At what share of Mo replaced by V does the film height of ReMo3S8 (single layer) come to 3.119 Å? A result within 0.010 Å is accepted, and each run is made with PBE in GPAW. It is assumed that runs are possible at 0, 33.3, 66.7 and 100 % and at no other settings.

First, the calculation is carried out at 0 %. The result is 3.255 Å.

The first run is made at an extreme setting and yields a value that is too high. The remaining settings all lie on one side of it, so 33.3 % is chosen next. The result is 3.121 Å. The target of 3.119 Å is thus met within the tolerance, and the search is complete after two runs.